The question is which of 9 crystals that contain palladium reaches a maximum atomic spin moment of 0.63 μB, with a tolerance of 0.10 μB. LDA calculations in FLEUR test one candidate at a time. Before these calculations, all structures had been relaxed with PBEsol.

Each candidate's density of states near the Fermi level is known from earlier calculations and appears in the following table.

```
candidate,structure,DOS within 0.2 eV of the Fermi level (states/eV per atom)
Fe5Pd4Pt,P4/mmm,0.678
FeCoNiPd,Pmmm,0.779
MnNiPdPt,Pmmm,1.096
Mn3PdN,Pm-3m,1.397
NiAuPd2,P3m1,1.522
Mn2Ni4AuPd,Pmmm,0.996
MnPd3,Cu3Au type,1.123
NiPd2Pt,Pmm2,1.865
CoNi2Pd,P2/m,1.412
```

Within crystals that contain palladium, density of states near the Fermi level and maximum atomic spin moment mostly move in opposite directions in earlier results, with a higher density of states near the Fermi level giving a smaller maximum atomic spin moment. This guides which candidate comes next. The first calculation, for Fe5Pd4Pt, gives 2.81 μB. Since the value is too high, CoNi2Pd follows, with its higher density of states near the Fermi level of 1.412 states/eV per atom. The result is 1.74 μB. That lies above the target. Choosing a higher density of states near the Fermi level leads to NiPd2Pt, at 1.865 states/eV per atom, which gives 0.66 μB. This crystal is the one that was looked for, so the search ends here.